### Adjustment of pressure to reach the required minimum optical phonon frequency of TiAl2Ag (P4/mmm)

For TiAl2Ag (P4/mmm), the pressure is varied until the minimum optical phonon frequency equals 141.67 cm⁻¹ within 0.80 cm⁻¹. Each run is a PBE calculation in VASP. The set of permitted settings is 0, 1.5, 3, 4.5 and 6 GPa. Runs outside this set are not possible.

The first run, at 4.5 GPa, gives 154.21 cm⁻¹. Since the result exceeds the target and a single point gives no direction, a probe at 6 GPa follows. It returns 157.97 cm⁻¹.

Drawing a straight line through the last two points puts the target near -0.5 GPa. The run at 0 GPa, the closest available setting, gives 142.16 cm⁻¹. This is within tolerance of the target, and the search ends.